For TiWO4 (Pnc2), the strain along [100] under uniaxial stress that gives a volume per atom of 10.61 Å³, within 0.01 Å³, is sought with PBEsol calculations in VASP 6.6.1. Runs can be made at -2.4, -1.6, -0.8 and 0 % and at no other settings.

The first run, at 0 %, gives 10.71 Å³.
The current value is too high. As stretching a crystal usually gives it more volume, the search steps to −1.6 % and obtains 10.65 Å³.
The last two runs, joined by a straight line, point to about −2.67 %. −2.4 % is the closest available and gives 10.61 Å³.
This is within tolerance of the target, 10.61 Å³, and the search ends after three runs.

All runs, in the order made:

| strain (%) | volume per atom (Å³) |
|---|---|
| 0 | 10.71 |
| −1.6 | 10.65 |
| −2.4 | 10.61 |